# Search over biaxial strain in the (10-10) plane for a target density in CdHgS2 (R3m)

The question was at which biaxial strain in the (10-10) plane the density of CdHgS2 (R3m) reaches 6.02 g/cm³, within 0.01 g/cm³. We answered it with mBEEF calculations in VASP 6.6.1. The possible settings were -0.75, 0, +0.75 and +1.5 %, and runs were restricted to these.

Starting at +1.5 %, we obtained 5.93 g/cm³. Because stretching a crystal usually lowers its density and the last result was too low, the next setting followed directly: 0 %. Its run gave 6.02 g/cm³. The value was within the tolerance, so we stopped after two runs.